At what biaxial strain in the (110) plane does GaN (rock salt) arrive at an in-plane stress of 8.152 GPa, give or take 0.900 GPa? The search below answers this with LDA calculations in VASP. Runs are available at -1.5, -0.75, +0.75 and +1.5 % and at no other settings.

The first run, at -0.75 %, gives -4.405 GPa. So far the result is too low. Physics offers a guide here: more stretching needs more tensile stress. Following that hint, the next run uses +0.75 % and yields 4.211 GPa.

A linear estimate from the last two runs points to roughly +1.44 %, so the next run uses the nearest available setting, +1.5 %, and yields 8.197 GPa. The result sits close enough to the target to count as a hit, and the search finishes after three runs.